This search determines which of 10 crystals of space group P6_3mc reaches a band gap of 2.14 eV within 0.08 eV. The band gap is obtained with LDA in FLEUR, for one candidate per run. The geometries are those obtained from an earlier relaxation with r2SCAN. For guidance, the previously known mean atomic mass of each candidate is listed.

```
candidate	mean atomic mass (u)
ZrSiC2	35.8
KGeSb	77.8
LiScGe	41.5
ZnS	48.7
WSiC2	59.0
SnC	65.4
SiC	20.0
Ru7B3	74.0
GeC	42.3
TaAlMoC	79.0
```

For crystals of space group P6_3mc, earlier results indicate that mean atomic mass and band gap mostly move in opposite directions: a higher mean atomic mass goes with a smaller band gap. This relation is used to select candidates.

Candidate 1: ZrSiC2. Calculated band gap: 0.78 eV. To raise the result, SiC is chosen, whose mean atomic mass is lower (20.0 u). Its value is 2.17 eV. This crystal is the one sought, and the search ends.